Finding the biaxial strain in the (110) plane that gives FeSi (P2_13) a chosen onset of strong absorption

Goal: an onset of strong absorption of 1.44 eV for FeSi (P2_13), within 0.01 eV, by choosing the biaxial strain in the (110) plane. Method: r2SCAN (shifted to the HSEsol gap), run in VASP. Runs are available only at -4.5, -3, -1.5 and 0 %.

At -1.5 %, the first run yields 1.46 eV. Too high so far. We cannot yet tell which way to move. The second run, at 0 %, yields 1.47 eV. A linear estimate from the last two runs points to about -4.5 %. The closest setting we can use is -4.5 %. The result there is 1.36 eV. Between -4.5 % and -1.5 % the value crosses the target. So we choose -3 % next, which gives 1.44 eV. The result is close enough to 1.44 eV. The search is complete after four runs.